Crystals that contain germanium with a target formation energy: a computational search

We search 10 crystals that contain germanium for a formation energy of 0.357 eV/atom, allowing a tolerance of 0.030 eV/atom. Each candidate is treated individually with GPAW 26.7.0 at the LDA level.

Previously calculated values of the volume per atom are available for all candidates and are reported in the table that follows.

| candidate | volume per atom (Å³) |
|---|---|
| ZrCo6Si2Ge4 (P-6m2) | 12.1 |
| SiGe2 (fluorite) | 18.7 |
| Ge2Sn (I4_1/amd) | 25.9 |
| GeSb2Te2Se2 (I-4m2) | 26.7 |
| GeSn2N4 (P2_1/m) | 14.7 |
| WSiGe (Cmcm) | 13.9 |
| GeSnPb2 (P-4m2) | 33.4 |
| Pt4Si3Ge5 (P-43m) | 16.9 |
| GaGeBiS4 (I-4m2) | 20.6 |
| SiGeSnO6 (P2) | 17.0 |

As earlier results for crystals that contain germanium show, candidates whose volume per atom is larger usually have a formation energy that is higher as well. The search is steered by this trend.

We begin with ZrCo6Si2Ge4, for which the formation energy comes out as −0.545 eV/atom. The value lies below the target. The next candidate, SiGe2, has a larger volume per atom of 18.7 Å³ and gives 0.356 eV/atom. With this result, the desired crystal has been found after two runs in total.